Exercise: which of 14 crystals that contain hafnium has a density of 8.8 g/cm³, within 0.3 g/cm³? The density is calculated with AM05 in VASP 6.6.1, one candidate at a time. Known beforehand is the mean atomic mass of every candidate:

| candidate | structure | mean atomic mass (u) |
|---|---|---|
| HfTiGe2O6 | Fm-3m | 47 |
| Hf2AlC | R-3m | 99 |
| Hf3TiC4 | Cmmm | 79 |
| ZrHfTi2O8 | Cmm2 | 41 |
| Hf4TiSiGeSnO16 | Pmmm | 52 |
| HfTiCN | P4/mmm | 63 |
| HfOs | CsCl type | 184 |
| BaSrHf2O6 | P4/mmm | 68 |
| Zr2HfC3 | P-3m1 | 66 |
| Ba2HfTiO6 | Fm-3m | 60 |
| ZrHf3Se8 | P-42m | 105 |
| HfTaC2 | P4/mmm | 96 |
| Hf4SiGeSn2O16 | Pmmm | 55 |
| ZrHfSn2O8 | Pmm2 | 53 |

Use the trend found earlier for crystals that contain hafnium: a higher mean atomic mass mostly means a higher density.

Calculating Ba2HfTiO6 first yields a density of 7.4 g/cm³. To bring the value up, we choose a higher mean atomic mass. Hf3TiC4 has 79 u and gives 11.3 g/cm³. Since the value is too high, Zr2HfC3 follows, its mean atomic mass being lower at 66 u. It yields 8.8 g/cm³. This is the crystal sought, found after three runs.